At which pressure does CsLiZnF4 (P4/mmm) have a lattice parameter a of 3.96 Å, within 0.01 Å? We answer this question with r2SCAN calculations in the unnamed code. We can only run the calculations at 0, 2, 4, 6 and 8 GPa.

We start at 0 GPa and obtain 4.04 Å. So far the result is too high. We know that pressure usually shortens the lattice parameters. This points to 4 GPa, which yields 3.96 Å. Since the value is within the tolerance, the search ends.